This search finds the pressure that gives Ba2SrTi3O9 (Cmmm) a mean nearest-neighbour distance of 2.0982 Å, within 0.0030 Å. Each run is a PBEsol calculation in Quantum ESPRESSO 7.5. Calculations are available only at 0, 5, 10 and 20 GPa.

A first calculation at 0 GPa returns 2.1314 Å.

So far the result is too high. Because pressure usually brings the atoms closer together, the search moves to 10 GPa. The result there is 2.0970 Å.

The value falls within the tolerance, and no further runs are needed.

An interpolation between runs puts the setting for exactly 2.0982 Å near 9.65 GPa.